**Tuning the mean nearest-neighbour distance of Ca2PbF6 (P-3m1) by changing the thickness of a film with (10-10) faces**

In this example we wanted to know at which thickness of a film with (10-10) faces the mean nearest-neighbour distance of Ca2PbF6 (P-3m1) reached 2.253 Å, within 0.003 Å. We answered this with SevenNet-0 calculations in SevenNet 0.13.0. We could only run calculations at 3.5, 7, 10.4 and 13.9 Å, so we limited the search to these settings.

As a starting point we chose 10.4 Å. The result was 2.300 Å. That was too high. To learn which way the value changed, we ran a second calculation at 13.9 Å, which gave 2.326 Å. That step took us away from the target. We went the other way, to 7 Å, and got 2.259 Å. Still short of the target, we kept going in the same direction to 3.5 Å. The result was 2.251 Å. This met the target of 2.253 Å within the tolerance, so we stopped.